# A crystal with a chosen formation energy, picked from crystals that contain thallium

Search over 8 crystals that contain thallium for a formation energy of −0.901 eV/atom, within 0.050 eV/atom. Method: PBEsol. Program: Quantum ESPRESSO. One candidate per run.

The mean atomic mass of each candidate is already known:

\begin{tabular}{lrr}
\hline
candidate & structure & mean atomic mass (u) \\
\hline
AlTlP2 & R3m & 73.3 \\
TlBiI4 & Cmmm & 153.5 \\
Tl2BrCl & Fd-3m & 131.0 \\
SrMg2Tl & P4/mmm & 85.2 \\
TlAgGeF6 & F-43m & 55.4 \\
InTlN2 & Cm & 86.8 \\
Sc3TlN & Pm-3m & 70.7 \\
HfAlTlBi2 & P-4m2 & 165.6 \\
\hline
\end{tabular}

The choice follows a trend seen in earlier results for crystals that contain thallium. There, a higher mean atomic mass mostly means a higher formation energy.

TlAgGeF6 is calculated first. It gives −2.005 eV/atom. Too low, so the search moves to a higher mean atomic mass. Tl2BrCl has 131.0 u and gives −0.933 eV/atom. This is the one that was looked for, with the target of −0.901 eV/atom met.